This section searches 12 crystals that contain selenium for one with a Young's modulus of 91 GPa, within 2 GPa, calculating one candidate at a time with r2SCAN+rVV10 in the unnamed code.

Listed below is the volume per atom for each candidate, as found in earlier calculations.

| candidate | volume per atom (Å³) |
|---|---|
| Ga3InTeSe3 (P3m1) | 27.2 |
| WSe2 (P6_3/mmc) | 20.7 |
| ZrPtSe4 (P2/m) | 23.5 |
| GePb3Se4 (C2/m) | 30.1 |
| SnSeS (P3m1) | 24.7 |
| PtSeO (P3m1) | 15.0 |
| HfPt3Se8 (C2/m) | 23.1 |
| Ni2SeS (P-6m2) | 14.1 |
| WPbSe4 (I4_1/a) | 28.6 |
| Sn2SeS (Pmc2_1) | 26.0 |
| ZrSeS (P3m1) | 24.2 |
| GeSn2Se2S (P3m1) | 24.9 |

For crystals that contain selenium, earlier results point to a trend: a larger volume per atom mostly comes with a lower Young's modulus. The choice of candidates follows it.

First comes PtSeO, whose Young's modulus comes out as 128 GPa. For WSe2, chosen for its larger volume per atom of 20.7 Å³ after a result that was too high, the calculation gives 91 GPa. Since the result falls within the tolerance of the target, this crystal is the answer and the search ends.